In this example, the strain along [0001] under uniaxial stress is sought at which the volume per atom of HfPdO3 (R-3) reaches 12.925 Å³, within 0.008 Å³. The question is answered by calculations with PBE in the unnamed code. Runs are restricted to a fixed set of settings, namely 0, +1, +2 and +3 %.

First, the calculation is run at +3 %, giving 13.031 Å³.

The result obtained so far is too high. This can be corrected by using the fact that stretching a crystal usually gives it more volume. On that basis +1 % is chosen, giving 12.919 Å³.

The result is close enough to the target, 12.925 Å³, and no further runs are needed. In total, two runs were made.

If the runs are interpolated, exactly 12.925 Å³ would be reached at about +1.11 %.